Among 10 crystals of space group P4/nmm, the search looks for a density of states near the Fermi level of 1.06 states/eV per atom, within 0.02 states/eV per atom. Each candidate receives its own calculation with AM05 in VASP. For each candidate, the volume per atom is already known from earlier calculations:

<table>
<tr><th>candidate</th><th>volume per atom (Å³)</th></tr>
<tr><td>FeRu</td><td>12.01</td></tr>
<tr><td>ZrS</td><td>17.26</td></tr>
<tr><td>TaMo</td><td>16.33</td></tr>
<tr><td>CaZn2Ge2</td><td>18.89</td></tr>
<tr><td>LaMnPO</td><td>16.26</td></tr>
<tr><td>AgMo</td><td>16.16</td></tr>
<tr><td>NbPdGe</td><td>16.25</td></tr>
<tr><td>CaZn2Ga2</td><td>18.48</td></tr>
<tr><td>LaNiPO</td><td>16.04</td></tr>
<tr><td>WMo</td><td>15.46</td></tr>
</table>

The search relies on a trend from earlier results for crystals of space group P4/nmm: where the volume per atom is larger, the density of states near the Fermi level is mostly lower.

1. LaNiPO comes first and gives 0.37 states/eV per atom.
2. The value is too low, so FeRu, with a smaller volume per atom of 12.01 Å³, comes next and gives 1.06 states/eV per atom.

The search ends here, after two runs, with this crystal as the answer.